The aim here is to find the thickness of a film with (11-20) faces at which the mean nearest-neighbour distance of B2PN (R3m) equals 1.6373 Å to within 0.0009 Å. The calculations use PET-OMat-S as implemented in UPET. Calculations are available only at 5.8, 7.2, 8.6 and 10.1 Å.

At 10.1 Å, the starting point, the value is 1.6450 Å.

A value that is too high at the extreme setting of the range leaves only one direction open. The search continued with 8.6 Å and obtained 1.6377 Å. With this result inside the tolerance, the search is complete.